**Locating the share of Ni replaced by Ir that gives Ni2SiGe (Pmm2) a chosen lattice parameter b**

For Ni2SiGe (Pmm2), the question is which share of Ni replaced by Ir gives a lattice parameter b of 3.28 Å, to within 0.03 Å. It is answered with SevenNet-0 calculations in SevenNet 0.13.0. Calculations are restricted to 25, 50, 75 and 100 %, with no values in between.

Starting at 50 % gives 3.70 Å. This lies above the target, and one point gives no direction. A second run at 100 % returns 3.92 Å.

The last step increased the distance from the target. A run at 25 %, on the other side, gives 3.26 Å. That meets the target of 3.28 Å within the tolerance, and the search stops after three runs. An exact value of 3.28 Å would lie at roughly 26.1 %, interpolated between runs.